For GaBN2 (Aem2), the density should reach 4.24 g/cm³, within 0.02 g/cm³. The pressure needed is found with r2SCAN+rVV10 in VASP. The choice is limited to 0, 1, 2 and 4 GPa, since runs are possible only there.

A first run at 4 GPa yields 4.56 g/cm³. The value so far is too high. Since pressure raises the density, the next setting is 2 GPa, which gives 4.41 g/cm³.

By a straight line through the last two points the target lies at about -0.3 GPa. The run at 0 GPa, nearest to it, gives 4.23 g/cm³. That is close enough to 4.24 g/cm³. The search needed three runs in all.